Ta (bcc): the uniaxial strain along z that gives a wanted pressure

Question: which uniaxial strain along z gives Ta (bcc) a pressure of -1.0 GPa, to within 0.2 GPa? Runs with the unnamed code at the r2SCAN level settle it. We can run at +0.5, +1, +1.5, +2, +2.5 and +3 % and at no other setting.

At +2.5 %, the starting value is -4.7 GPa. So far the result is too low, and stretching a crystal lowers the pressure in it. The search therefore moves to +2 %, with -3.8 GPa.

From a straight line through the last two runs, the estimate is +0.44 %. The run at +0.5 %, nearest to it, gives -1.0 GPa. The target, -1.0 GPa, is met within tolerance, and the search ends.